## Finding the pressure that gives Ti8CN3 (C222) the wanted volume per atom

Question: which pressure brings the volume per atom of Ti8CN3 (C222) to 11.583 Å³, within 0.030 Å³? We use LDA calculations in VASP 6.6.1 to find out. You can run the calculation at 0, 4, 8 and 12 GPa, but at no other setting.

The first run is at 0 GPa. It gives 12.258 Å³. So far the result is too high. We use a known fact here: pressure lowers the volume per atom. This points to 8 GPa, which gives 11.800 Å³. We draw a straight line through the last two results. It meets the target at about 11.8 GPa. We run at 12 GPa, the closest setting we have, and get 11.600 Å³. The result is within the tolerance. The search is done.